Which of 9 crystals of space group P4/mmm that contain oxygen has a maximum atomic spin moment of 1.9 μB, within 0.1 μB? The maximum atomic spin moment is calculated with revPBE in Quantum ESPRESSO 7.5, one candidate at a time. Before these calculations, all structures had been relaxed with PBEsol. Each candidate has a density of states near the Fermi level from earlier calculations. These are listed below.

```
candidate  DOS within 0.2 eV of the Fermi level (states/eV per atom)
Sr2CrCuO4                                                       0.32
Sr2VMnO6                                                        0.21
CaFeO2                                                          0.45
CdFeO2                                                          0.51
Sr2CrAgO4                                                       0.24
Sr2MnAlO6                                                       0.55
BaSrRu2O6                                                       0.46
Sr2MnFeO6                                                       0.21
Sr2MnNiO6                                                       0.73
```

The search is guided by earlier results for crystals of space group P4/mmm that contain oxygen, in which a higher density of states near the Fermi level mostly came with a smaller maximum atomic spin moment.

The search starts with Sr2CrAgO4, which gives 2.8 μB.

Since the value is above the target, the search moves to a higher density of states near the Fermi level. Sr2MnAlO6, at 0.55 states/eV per atom, yields 1.9 μB.

This crystal is the one sought, and the search stops after two runs.